We look for a volume per atom of 10.874 Å³, within 0.600 Å³, among 10 crystals of space group Pmn2_1. One crystal is calculated at a time. The method is PET-OMAD-S, and the program is UPET 0.3.1.

For every candidate, the mean atomic mass is already available. The list follows.

```
candidate,mean atomic mass (u)
GaInTe2,109.9
GaInSe2,85.6
VWC,82.3
Hf2TiNbN4,69.2
Zn3MoN4,43.5
InPd2P,89.7
Cd2SeS,84.0
ZnCdSe2,83.9
Pt2SiSn,134.2
ZrHfN,94.6
```

Earlier results for crystals of space group Pmn2_1 show a trend. Those with a higher mean atomic mass mostly have a larger volume per atom. This trend guides the choice of candidates. First, InPd2P is calculated. It gives 16.411 Å³. The value is too high. The next crystal, Hf2TiNbN4, has a lower mean atomic mass of 69.2 u. The result is 10.642 Å³. This matches the target of 10.874 Å³ within the tolerance. The search ends with this crystal.